## Finding the biaxial strain in the (001) plane that gives CoNiRu2Si8 (C2/m) its wanted mean nearest-neighbour distance

At which biaxial strain in the (001) plane does the mean nearest-neighbour distance of CoNiRu2Si8 (C2/m) reach 2.336 Å, within 0.001 Å? Calculations with PBE in VASP answer this. Only the settings -1, 0, +1 and +2 % are available for a run, and the search stays within them.

Starting at 0 %, we find 2.330 Å. So far the value is too low. We know that stretching a crystal usually moves its atoms apart. This points to +2 % as the next setting, and it yields 2.344 Å.

A linear estimate from the last two runs puts the target near +0.9 %. We run the nearest available setting, +1 %, and obtain 2.336 Å. With this value inside the tolerance, no further run is needed.